This part looks for a crystal among 12 crystals that contain indium whose elastic constant C11 is 343 GPa, with a tolerance of 10 GPa. Candidates are calculated one after the other with r2SCAN, using the unnamed code.

The formation energy of each candidate is already known from earlier calculations and is listed in the table below.

| candidate | structure | formation energy (eV/atom) |
|---|---|---|
| GaIn2BiO6 | R3 | -1.67 |
| AlInO3 | R-3c | -2.48 |
| InBSbP | R3m | 0.03 |
| Ga3InO6 | R3 | -1.99 |
| Sc3InN4 | Pm-3m | -1.58 |
| InAuSb2 | P-4m2 | 0.01 |
| InAs | rock salt | -0.16 |
| Al3GaIn2Sb6 | P3m1 | -0.23 |
| Sc3InN | Pm-3m | -1.29 |
| In2CuSbSe2 | I-4m2 | -0.40 |
| ScAlIn2N4 | P-42m | -0.86 |
| YGa2InO6 | P-3m1 | -2.46 |

For crystals that contain indium, previous calculations suggest that a higher formation energy usually goes together with a smaller value of the elastic constant C11. The search made use of this trend. Starting with InAuSb2, the elastic constant C11 comes out as 74 GPa. The value is too low. The next choice is therefore YGa2InO6, which has a lower formation energy of -2.46 eV/atom, and its result is 275 GPa. This is too low, so the next candidate has a lower formation energy: AlInO3, with -2.48 eV/atom. It gives 347 GPa. Since this lies within the tolerance, this crystal is the one being searched for.